The pressure at which HfTi3Se5O3 (Pmm2) reaches a target mean nearest-neighbour distance

This section looks at the mean nearest-neighbour distance of HfTi3Se5O3 (Pmm2). We look for the pressure where it equals 2.136 Å, within 0.002 Å. All runs use PBEsol in the unnamed code. Only the following settings are possible for the runs: 0, 3, 6 and 9 GPa.

We begin with a run at 0 GPa. It gives 2.153 Å. The value so far is too high. We know that pressure usually brings the atoms closer together. So the next run used 3 GPa. It gave 2.135 Å.

This is within the tolerance of the target, so the search ends. Between the runs, interpolation gives about 2.83 GPa for exactly 2.136 Å.